Finding the strain along [100] under uniaxial stress that gives MgAl2Ga2CdO8 (Imm2) a chosen uniaxial stress

The aim is to find the strain along [100] under uniaxial stress at which MgAl2Ga2CdO8 (Imm2) has a uniaxial stress of -1.91 GPa, to within 0.40 GPa. Each trial setting is calculated with PBEsol using VASP. Runs are available at -2, -1, +1 and +2 % and at no other settings.

Starting at -2 %, we get a result of -4.28 GPa. The value obtained so far is too low. Since more stretching needs more tensile stress, the next run uses +1 %, which gives 2.01 GPa. At -1 %, the available setting closest to the linear estimate of -0.9 % from the last two runs, the result is -2.09 GPa. With this result inside the tolerance, we stop after three runs.